# Screening crystals of three elements for a target volume per atom

Out of 10 crystals of three elements, the goal is one with a volume per atom of 24.6 Å³, within 0.7 Å³. Candidates are calculated one after another with PBEsol in the unnamed plane-wave code. Here are the candidates with their mean atomic mass, which is known beforehand.

| candidate | structure | mean atomic mass (u) |
|---|---|---|
| K3Na3Bi2 | P-6m2 | 75.53 |
| TiRu3O8 | P2/m | 39.92 |
| Si3Ge3Sn2 | P3m1 | 67.45 |
| TiVO4 | Pmn2_1 | 27.13 |
| ZnCu2O4 | I4_1/a | 36.64 |
| Li2SnN2 | P-3m1 | 32.12 |
| FeCoPt2 | R3m | 126.23 |
| TaSiGe2 | R-3m | 88.57 |
| InCuO | P-42m | 64.79 |
| Rb3W2Cl9 | P6_3/mmc | 67.37 |

Looking at earlier results for crystals of three elements, the ones with a higher mean atomic mass mostly show a larger volume per atom, so the mean atomic mass serves as a guide in the choice. First up is K3Na3Bi2, with a volume per atom of 37.5 Å³. Too high. A lower mean atomic mass should help, so Li2SnN2 is next, with a mean atomic mass of 32.12 u, and it gives 10.0 Å³. Drawing a straight line through the last two points, the target sits near a mean atomic mass of 55.17 u. The closest remaining crystal is InCuO, at 64.79 u, which gives 16.9 Å³. To bring the value up, the next candidate needs a higher mean atomic mass. That is Si3Ge3Sn2, with 67.45 u, which gives 24.4 Å³. So this crystal is the one, found after four runs.